### Films that contain phosphorus screened for a target ionisation energy

Using GPAW with r2SCAN, the ionisation energy was computed candidate by candidate to find which of 11 films that contain phosphorus comes to 5.31 eV within 0.05 eV.

Earlier calculations provide the band gap of each candidate, as given in the table below.

```json
[
  {"candidate": "Al2InP3(11-20)", "crystal structure": "P3m1", "film": "4.0 Å", "band gap (eV)": 2.52},
  {"candidate": "In3SbAsP(010)", "crystal structure": "Cm", "film": "4.4 Å", "band gap (eV)": 1.77},
  {"candidate": "BP(110)", "crystal structure": "zinc blende", "film": "9.6 Å", "band gap (eV)": 0.73},
  {"candidate": "In3SbP2(010)", "crystal structure": "Imm2", "film": "19.3 Å", "band gap (eV)": 0.63},
  {"candidate": "In3AsP2(11-20)", "crystal structure": "P3m1", "film": "8.4 Å", "band gap (eV)": 1.45},
  {"candidate": "BiPO4(100)", "crystal structure": "Cmcm", "film": "10.5 Å", "band gap (eV)": 3.67},
  {"candidate": "CaCd2P2(11-20)", "crystal structure": "P-3m1", "film": "4.3 Å", "band gap (eV)": 1.43},
  {"candidate": "Al2In2BP5(010)", "crystal structure": "Cm", "film": "3.8 Å", "band gap (eV)": 2.11},
  {"candidate": "BaCdPF(100)", "crystal structure": "P4/nmm", "film": "6.6 Å", "band gap (eV)": 1.03},
  {"candidate": "Al3As2P(110)", "crystal structure": "–", "film": "12 Å, P at the surface", "band gap (eV)": 1.38},
  {"candidate": "AlP(10-10)", "crystal structure": "wurtzite", "film": "13.4 Å", "band gap (eV)": 2.09}
]
```

The choice of candidates was guided by earlier results for films that contain phosphorus, in which those with a larger band gap mostly show a higher ionisation energy.

The search opens with In3SbP2(010), whose ionisation energy comes out at 4.78 eV. Below target. Next is BaCdPF(100), chosen for its larger band gap (1.03 eV), with the result 3.76 eV. Contrary to the rule of thumb, the value for BaCdPF(100) lies further from the target, which indicates that the band gap alone does not decide the outcome. Since the value falls short, a candidate with a larger band gap comes next. That is Al2InP3(11-20) (2.52 eV), which gives 6.11 eV. Next, AlP(10-10) is chosen, since its band gap of 2.09 eV lies nearest to 2.01 eV, where a straight line through the last two results meets the target. It gives 5.91 eV. As the value is above the target, In3AsP2(11-20) is chosen next for its smaller band gap of 1.45 eV, and it gives 5.35 eV. This matches 5.31 eV within the tolerance, and the search ends with this crystal.